Question: at which biaxial strain in its plane does the band gap of GeBiSbTe4 (single layer) reach 0.399 eV, within 0.008 eV? Calculations with WC in FLEUR answer it. Structures were relaxed with PBEsol before these calculations. Runs are available only at -0.5, 0, +0.5 and +1 %.

Run 1 at 0 % gives 0.349 eV. This is below the target. To find the direction, a second run is made at +1 %. It gives 0.251 eV. The last two runs, joined by a straight line, point to about -0.51 %. The closest available setting is -0.5 %, which gives 0.401 eV. This meets the target of 0.399 eV. No further runs.